### Selection of a crystal with a given shear modulus from crystals of space group Pa-3

Among 11 crystals of space group Pa-3, a crystal with a shear modulus of 40 GPa (tolerance 2 GPa) is sought. Each candidate is calculated separately with rVV10 in the unnamed plane-wave code. The mean nearest-neighbour distance of each candidate, known from earlier calculations, is listed below.

```
candidate  mean nearest-neighbour distance (Å)
PdSe2                                    2.528
WTe2                                     2.783
MoTe2                                    2.824
CO2                                      1.172
Se2C                                     1.714
MoSe2                                    2.627
PdTe2                                    2.801
VTe2                                     2.831
CS2                                      1.564
Te2C                                     1.930
ZrTe2                                    2.960
```

Earlier results for crystals of space group Pa-3 show that those with a larger mean nearest-neighbour distance mostly have a higher shear modulus. This guides the choice of candidates.

For CS2, the first crystal calculated, the shear modulus comes out as 3 GPa. Below target. Selecting a larger mean nearest-neighbour distance: VTe2, mean nearest-neighbour distance 2.831 Å, result 40 GPa. The result agrees with the target of 40 GPa within the tolerance. This crystal is therefore the one sought, found after two runs.